In search of the right biaxial strain in the (100) plane: the volume per atom of Si2N2O (Cmc2_1)

Calculations with MACE-MPA-0, performed in MACE 0.3.16, are used to locate the biaxial strain in the (100) plane at which Si2N2O (Cmc2_1) has a volume per atom of 11.99 Å³, within 0.03 Å³. Within this study, a crystal can be computed at -1, 0, +1 and +2 % only.

A first calculation at 0 % yields 12.20 Å³.

It is well established that stretching a crystal usually gives it more volume. As the current result was too high, the setting -1 % was the sensible next choice, and it returned 11.99 Å³.

The value is acceptably close to 11.99 Å³, and no further runs are required.